Finding a crystal with a set work function among films with (110) faces

Here the question was which of 12 films with (110) faces reaches a work function of 3.27 eV, to within 0.08 eV. The candidates were done one after another with revPBE in SIESTA. Earlier calculations give the mean nearest-neighbour distance for every candidate, listed here:

```
candidate         crystal structure                    film  mean nearest-neighbour distance (Å)
PdSn4(110)                     Ccce                   8.6 Å                               2.7789
LiAg(110)                 CsCl type                   6.7 Å                               2.7495
TiN(110)                  rock salt                   5.9 Å                               2.0265
BP(110)                 zinc blende                   4.8 Å                               1.9529
La3InCu6Au2(110)                  –  7 Å, Au at the surface                               2.8018
TiZn2Ni2Au(110)                P4mm                   8.4 Å                               2.5184
LaInCu2(110)                      –  7 Å, In at the surface                               2.8417
AlNi(110)                 CsCl type                   4.1 Å                               2.4983
La3InCu6Pd2(110)                  –  7 Å, Pd at the surface                               2.7803
La3Sc2InCu6(110)                  –  7 Å, Sc at the surface                               2.8722
W(110)                          bcc                   4.5 Å                               2.6273
LaMgAlAu(110)                 F-43m                   7.6 Å                               3.0077
```

Earlier results for films with (110) faces show that those with a larger mean nearest-neighbour distance mostly have a smaller work function. That gives a sensible way to choose which candidate to try. The search begins with BP(110). Its work function is 5.76 eV. That is too high, so the next candidate should have a larger mean nearest-neighbour distance: LiAg(110), with a mean nearest-neighbour distance of 2.7495 Å. It gives 3.28 eV. This is close enough to the target of 3.27 eV, so the search ends here, after two runs.